The task here is to find the biaxial strain in the (0001) plane that brings the density of NbMoN2 (P-6m2) to 8.69 g/cm³, with a tolerance of 0.02 g/cm³. The answer comes from calculations with PBEsol using GPAW. Calculations are available only at the following settings: -2, -1, 0, +1 and +2 %.

The first run, at 0 %, gives 8.92 g/cm³. The value so far is too high. Since stretching a crystal usually lowers its density, the next setting should lie on the side this indicates, so we try +2 %. It gives 8.68 g/cm³. This is within the tolerance of the target, so the search ends here.